The workflow calculates the formation energy of 11 crystals of space group I-4m2, one at a time. It stops when a result lies within 0.04 eV/atom of -0.54 eV/atom. The calculations use PW91 in GPAW. Each candidate has a mean nearest-neighbour distance from earlier calculations. These values are collected in the following table.

```
candidate   mean nearest-neighbour distance (Å)
Al2InSb2As                                2.637
Al3SbAs2                                  2.530
Si2Ge3C                                   2.261
Ga3SbAs2                                  2.541
Ga3As2P                                   2.453
In3As2P                                   2.628
SiPb                                      2.901
Al3As2P                                   2.438
Al3As2N                                   2.232
Al2GaSb2As                                2.599
In3SbAs2                                  2.714
```

The choice of candidates is guided by earlier results for crystals of space group I-4m2. In these, the formation energy is mostly higher when the mean nearest-neighbour distance is larger. Al3SbAs2 is calculated first. It gives -0.40 eV/atom. The result lies above the target. The search moves to a smaller mean nearest-neighbour distance. The next candidate is Ga3As2P, with 2.453 Å. It yields -0.37 eV/atom. Ga3As2P breaks the expected tendency. Its result is further from the target than before. The mean nearest-neighbour distance is therefore not the only factor. Since the value is too high, the next crystal needs a smaller mean nearest-neighbour distance. Al3As2P has a mean nearest-neighbour distance of 2.438 Å. Its calculated value is -0.57 eV/atom. This is the crystal the search was looking for. It was found after three runs.